### Selecting one of the crystals that contain nickel by its Debye temperature

Which of 14 crystals that contain nickel has a Debye temperature of 326.3 K, within 7.0 K? The Debye temperature is calculated one candidate at a time with EAM in LAMMPS.

For each candidate, the mean nearest-neighbour distance from earlier calculations is shown in the table.

| candidate | mean nearest-neighbour distance (Å) |
|---|---|
| CoNi2Cu (Pmm2) | 2.4875 |
| CoNi2Pt3 (P2/m) | 2.5941 |
| Al6NiCuPt2 (P3m1) | 2.5449 |
| Co2Ni6Pd3Pt (Pmm2) | 2.5444 |
| Fe3CoNi5Pt3 (Pmmm) | 2.5085 |
| Ni3Pd5 (Cmm2) | 2.6210 |
| Co2NiPt5 (I4/mmm) | 2.6576 |
| Fe4Co3Ni (Im-3m) | 2.4564 |
| Co10NiAg (P3m1) | 2.4996 |
| Fe2CoNi4Pd (C2/m) | 2.5490 |
| Fe2Ni3Au3 (P-4m2) | 2.6158 |
| Co3NiPdPt (Pmm2) | 2.5338 |
| Fe2Ni4PdPt (Pm) | 2.5080 |
| CoNiPdPt (P4mm) | 2.6032 |

Among crystals that contain nickel, earlier results link a larger mean nearest-neighbour distance to a lower Debye temperature in most cases. We use this to choose.

The first candidate is Co2NiPt5. Its Debye temperature comes out at 283.8 K. To bring the value up, a crystal with a smaller mean nearest-neighbour distance is chosen. This is Ni3Pd5 (2.6210 Å), which gives 294.3 K. The linear estimate for the mean nearest-neighbour distance is about 2.5095 Å. Fe3CoNi5Pt3 comes closest among the remaining candidates, at 2.5085 Å. Result: 301.5 K. The value is below the target, so we pick a smaller mean nearest-neighbour distance. CoNi2Cu has 2.4875 Å and gives 433.3 K. From a straight line through the last two points, the target lies near a mean nearest-neighbour distance of 2.5045 Å. We take Fe2Ni4PdPt, at 2.5080 Å, and get 321.5 K. This meets the target of 326.3 K. The search ends here.